## Tuning the mean nearest-neighbour distance of V3MoO8 (Cm) by share of V replaced by Ta

For V3MoO8 (Cm), the question is which share of V replaced by Ta gives a mean nearest-neighbour distance of 1.926 Å, with a tolerance of 0.002 Å. The runs use SevenNet-0 in SevenNet 0.13.0. Calculations are available only at 0, 33.3, 66.7 and 100 %.

A first run at 0 % yields 1.889 Å. At the first setting, which lies at the edge of the range, the value was too low. The search continues on the only side left, with 66.7 %, and the result is 1.930 Å.

The target lies between the results at 0 % and 66.7 %, so the next run is at 33.3 %, between the two. It gives 1.926 Å. That is close enough to the target of 1.926 Å, and the search stops here.